Finding the biaxial strain in the (001) plane that gives Al2GaAs2P (Cm) the wanted volume per atom

Question: at which biaxial strain in the (001) plane does Al2GaAs2P (Cm) reach a volume per atom of 21.4 Å³, to within 0.1 Å³? The answer comes from PBEsol calculations run in Quantum ESPRESSO. Runs exist for -2.25, -1.5, -0.75 and 0 % and for no other settings.

At 0 %, the first result is 22.0 Å³.

The value so far is too high. Since stretching a crystal usually gives it more volume, the next setting to try is -1.5 %, which gives 21.6 Å³.

From the last two runs, a linear estimate gives roughly -2.25 %. The next run is at -2.25 %, the nearest available, and gives 21.4 Å³.

That counts as a match for the target, and the search ends here after three runs.